Finding the biaxial strain in its plane that gives HfTaTe2S2 (single layer) the wanted mean nearest-neighbour distance

Goal: the biaxial strain in its plane that brings the mean nearest-neighbour distance of HfTaTe2S2 (single layer) to 2.605 Å, within 0.001 Å. Each run is a calculation with r2SCAN in VASP. For reference, the settings that can be run are -0.5, 0, +0.5 and +1 %. Values in between cannot be computed directly.

The run at 0 % comes out at 2.599 Å. The value so far is too low. Since stretching a crystal usually moves its atoms apart, the next run moves to +0.5 %, which gives 2.602 Å. From the last two runs, a linear estimate gives +1.00 %. The closest setting available is +1 %, and it gives 2.605 Å. This meets the target of 2.605 Å within the tolerance, which ends the search.

The table below lists all runs described above, in the order in which they were made.

```
strain (%)  mean nearest-neighbour distance (Å)
0                                         2.599
0.5                                       2.602
1                                         2.605
```